Locating the share of As replaced by P at which Ga3CuAs2Te2 (P-4m2) attains a target band gap

At which share of As replaced by P does the band gap of Ga3CuAs2Te2 (P-4m2) come to 0.53 eV, within 0.01 eV? This question is addressed by r2SCAN calculations performed with VASP 6.6.1. No settings other than 0, 25, 50, 75 and 100 % were included in the calculations.

Starting at 50 %, we obtain 0.51 eV. This falls short of the target, and a single run does not indicate the direction of change, so a second run is performed at 75 %, giving 0.53 eV. The result agrees with 0.53 eV to within the tolerance, so the search ends here, after two runs in total.